**Crystals that contain thorium screened for a target elastic constant C13**

Which of 11 crystals that contain thorium has an elastic constant C13 of 28 GPa, to within 4 GPa? Candidates are calculated one after another with SevenNet-0 in SevenNet.

The formation energy of each candidate is known from earlier calculations and is listed below.

| candidate | formation energy (eV/atom) |
|---|---|
| Th2BiPTe2 (P-4m2) | -1.0084 |
| ThCu2H2 (P6/mmm) | -0.3024 |
| ThNa2F6 (P-62m) | -3.5340 |
| ThRb2F6 (P-62m) | -3.5755 |
| ThSbSe (P4/nmm) | -1.2831 |
| ThRu2Ge2 (I4/mmm) | -0.7209 |
| ThGeTe (I4/mmm) | -1.0253 |
| ThNi2H2 (P6/mmm) | -0.4174 |
| Th2Al (I4/mcm) | -0.2389 |
| ThPd2Ge2 (I4/mmm) | -0.8223 |
| ThCo2Ge2 (P4/nmm) | -0.6465 |

For crystals that contain thorium, previous results show a tendency for the elastic constant C13 to be higher where the formation energy is higher. This is used to guide the search.

The first candidate is ThCu2H2, whose elastic constant C13 comes out as 106 GPa. That is too high, so the next candidate has a lower formation energy: ThNa2F6, at -3.5340 eV/atom. It gives 28 GPa. This is close enough to the target of 28 GPa, and the search concludes with this crystal after two runs.